Finding the biaxial strain in the (001) plane at which ZnS (zinc blende) has the desired mean nearest-neighbour distance

The aim is to find the biaxial strain in the (001) plane at which the mean nearest-neighbour distance of ZnS (zinc blende) comes to 2.322 Å, within 0.001 Å. Calculations with PBEsol in Quantum ESPRESSO 7.5 are used for this. Only the settings 0, +0.8, +1.6 and +2.4 % are available for runs.

Starting at 0 %, the result is 2.317 Å. The value obtained is too low. Physically, stretching a crystal usually moves its atoms apart. The search accordingly proceeds to +0.8 %, with a result of 2.322 Å. This is within the tolerance, and the search ends here.